I want to find the biaxial strain in its plane at which NbMoTe4 (single layer) has a mean nearest-neighbour distance of 2.7633 Å, within 0.0010 Å. For this I use PBEsol in CP2K. Keep in mind that the only settings I am able to compute are 0, +1, +2 and +4 %.

I begin at 0 %, which gives 2.7569 Å. The value so far is too low. Since stretching a crystal usually moves its atoms apart, I move to +2 %, which gives 2.7665 Å. A straight line through the last two runs reaches the target at about +1.3 %. The nearest setting available is +1 %, which gives 2.7613 Å. I end the search without a match. Settings +1 % and +2 % bracket 2.7633 Å, yet both miss it by more than the tolerance. I report +1 %, the closer one, with 2.7613 Å, and note that linear interpolation puts the target near +1.4 %.

All the runs I went through are set out below in the order in which they were done.

\begin{tabular}{lr}
\hline
strain (\%) & mean nearest-neighbour distance (Å) \\
\hline
0 & 2.7569 \\
2 & 2.7665 \\
1 & 2.7613 \\
\hline
\end{tabular}